Screening crystals that contain aluminium by density

Here the question is which of 10 crystals that contain aluminium reaches a density of 6.117 g/cm³, within 0.200 g/cm³. We answer it by calculating one candidate after another with r2SCAN+rVV10 in VASP.

The following table gives the known mean atomic mass of all candidates.

```
candidate             mean atomic mass (u)
AlGa2B3As3N3 (P-62m)                    39
YAl4GaN6 (P3m1)                         29
Al2PN (P-3m1)                           25
AlPt7 (Fm-3m)                          174
AlGa2BN4 (P3m1)                         29
Nb2Al3Ni (P6_3/mmc)                     54
Al2PN (P3m1)                            25
AlBiO3 (R3c)                            57
AlGa2SbN2 (P3m1)                        53
AlB2N3 (P-3m1)                          15
```

The search draws on a trend among crystals that contain aluminium: in earlier results, those with a higher mean atomic mass mostly show a higher density.

We begin with AlGa2B3As3N3 and obtain 4.032 g/cm³.

Since the value is too low, the search moves to AlBiO3, whose mean atomic mass is higher at 57 u. Its result is 8.600 g/cm³.

A straight line through the last two results puts the target at a mean atomic mass of about 47 u. Of the candidates left, AlGa2SbN2 comes nearest with 53 u, and it gives 5.413 g/cm³.

To raise the result, the next candidate is Nb2Al3Ni, whose mean atomic mass of 54 u is higher. It gives 6.104 g/cm³.

This crystal is the one the search looks for, so the search ends.